### Search among crystals that contain aluminium for a target minimum direct gap

Which of 11 crystals that contain aluminium has a minimum direct gap of 0.88 eV, within 0.08 eV? The minimum direct gap is calculated with revPBE+D3(BJ) in CP2K, one candidate at a time.

Each candidate has a mean nearest-neighbour distance from earlier calculations. These are listed below.

```
candidate  structure  mean nearest-neighbour distance (Å)
CaAlSiH         P3m1                                 2.05
GaAlN2           R3m                                 1.89
Ga3AlAs4        Amm2                                 2.44
GaAlN2        P4/mmm                                 2.06
AlInS3            Cm                                 2.40
AlInO3      P6_3/mmc                                 1.94
Al2SeS         P-6m2                                 2.37
InAlSb2        P-4m2                                 2.70
Al6As2PN3         Cm                                 2.02
Al3Ga2As5      I-4m2                                 2.44
Al3GaP4        P-43m                                 2.34
```

Among crystals that contain aluminium, a larger mean nearest-neighbour distance has mostly gone with a smaller minimum direct gap in earlier results. The search uses this as a guide.

First, GaAlN2 (P4/mmm) is calculated. Result: 2.42 eV. Too high. A crystal with a larger mean nearest-neighbour distance is chosen, Ga3AlAs4 (2.44 Å), and gives 0.83 eV. The search ends with this crystal.